# Which pressure gives Si5Ge2Sn (P3m1) the wanted mean nearest-neighbour distance

At what pressure does the mean nearest-neighbour distance of Si5Ge2Sn (P3m1) reach 2.331 Å, within 0.002 Å? Calculations with LDA in CP2K answer the question. Runs were possible at a fixed set of values, namely 0, 2, 4 and 6 GPa.

At 0 GPa, the first calculation yields 2.380 Å. The result is too high. Basic physics says that pressure usually brings the atoms closer together. This makes 4 GPa the sensible next setting. It returns 2.346 Å.

By a linear estimate, the target lies near 5.8 GPa. The next run uses the closest setting, 6 GPa. It returns 2.332 Å. This meets the target closely enough, and the search ends.